For LaScTa2O8 (Cm) I look for the biaxial strain in the (001) plane at which the strain normal to the plane comes to 1.08 %, within 0.09 %, using MACE-MPA-0+D3(BJ) calculations in MACE 0.3.16. Keep in mind that the only settings I am able to compute are -1.5, -0.75, +0.75 and +1.5 %.

The first run, at +0.75 %, gives -0.44 %.

The current result is too low. I use the fact that a crystal that is stretched in a plane usually gets thinner across it, so -0.75 % is the natural next step. It gives 0.49 %.

The linear estimate from the last two runs is about -1.70 %. The nearest setting I can use is -1.5 %, and there I obtain 1.03 %.

The result lies within the tolerance of the target, so I am done after three runs.

Here I summarise all of the runs above, keeping the order in which I made them.

| strain (%) | normal strain (%) |
|---|---|
| 0.75 | -0.44 |
| -0.75 | 0.49 |
| -1.5 | 1.03 |